The task is to find the share of As replaced by Si at which EuRh2As2 (I4/mmm) has a density of 9.4 g/cm³, within 0.1 g/cm³. The calculations are carried out with PBEsol in VASP 6.6.1. The runs are restricted to 0, 50, 75 and 100 %, and no other settings can be used.

Starting at 100 %, we obtain 8.3 g/cm³. At the extreme setting the value is too low. With no setting further out to try, the search has to continue on the opposite side, and 75 % is the next candidate. Its result is 8.7 g/cm³. A linear estimate from the last two runs puts the target at about 31 %. The nearest setting we can use is 50 %, giving 9.0 g/cm³. From a straight line through the two most recent points, the target lies near 17 %. At 0 %, the nearest available setting, the result is 9.4 g/cm³. This is within the tolerance, so the search stops here.